We look for a crystal among 15 crystals of three elements with a maximum zone-centre phonon frequency without LO shift of 339.9 cm⁻¹. A result within 20.0 cm⁻¹ counts. Each candidate is calculated on its own with PBE in VASP.

For each candidate, the volume per atom is already known from earlier calculations. The table shows these values.

| candidate | structure | volume per atom (Å³) |
|---|---|---|
| InAgO | half-Heusler | 17.3 |
| ZnIr2B2 | I4/mmm | 11.4 |
| CoAgO2 | R-3m | 11.0 |
| TaAlRu2 | P4/mmm | 14.8 |
| HfTaN2 | P-3m1 | 11.5 |
| TiAl2Ag | Heusler | 16.5 |
| La4BiSb | I4mm | 33.7 |
| NaYbSe2 | R-3m | 25.2 |
| CdPbTe2 | P3m1 | 41.9 |
| Tl3SbO3 | R3m | 23.5 |
| Li2ClF | P4/mmm | 13.2 |
| Na6BiSb | P-6m2 | 30.6 |
| ScGaO3 | R32 | 11.1 |
| TiNbO4 | Cmmm | 11.4 |
| NaMnF3 | cubic perovskite | 14.7 |

Among crystals of three elements, a larger volume per atom mostly goes with a lower maximum zone-centre phonon frequency without LO shift. This is known from earlier results. It guided my choice. We start with InAgO. The result is 109.5 cm⁻¹. The result is below the target. The next candidate should have a smaller volume per atom. We choose CoAgO2, at 11.0 Å³. It gives 521.2 cm⁻¹. We draw a straight line through the last two results. It meets the target at a volume per atom of about 13.8 Å³. The nearest remaining crystal is Li2ClF (13.2 Å³). Its result is 476.4 cm⁻¹. The last two results give a linear estimate of about 19.9 Å³ for the volume per atom. Among those left, TiAl2Ag is nearest, at 16.5 Å³. It gives 278.6 cm⁻¹. From the last two results, a straight line suggests a volume per atom near 15.5 Å³. We take TaAlRu2, whose volume per atom is 14.8 Å³. The result is 351.8 cm⁻¹. This is within the tolerance. So this crystal is the one, found after five runs.